At which strain along [001] under uniaxial stress does the volume per atom of ScNiSb (half-Heusler) reach 18.117 Å³, within 0.020 Å³? We answer this with calculations using PET-OMat-S+D3(BJ) in UPET 0.3.1. Runs are available at -2.4, -1.2, 0, +1.2 and +2.4 % and at no other settings.

The first run, at 0 %, gives 18.239 Å³.

It helps to recall that stretching a crystal usually gives it more volume. With the value too high, this points us toward -1.2 %, which gives 18.120 Å³. This lies within the tolerance, so we are done.